# How the volume per atom of Co2NiCu (Pmm2) depends on biaxial strain in the (001) plane: status of the search

My target is a volume per atom of 11.117 Å³ for Co2NiCu (Pmm2), with a tolerance of 0.020 Å³. I vary the biaxial strain in the (001) plane and calculate each setting with EAM in LAMMPS. My runs are restricted to -3.6, -2.4, -1.2 and 0 %.

My first calculation was at 0 %. The result is 11.265 Å³. The value so far was too high. Since stretching a crystal usually gives it more volume, I moved to -2.4 %, on the side this points to, and obtained 10.977 Å³. The linear estimate from the last two runs is about -1.2 %. At -1.2 %, the nearest setting I can use, the result is 11.117 Å³. This meets the target within the tolerance, so I concluded the search after three runs.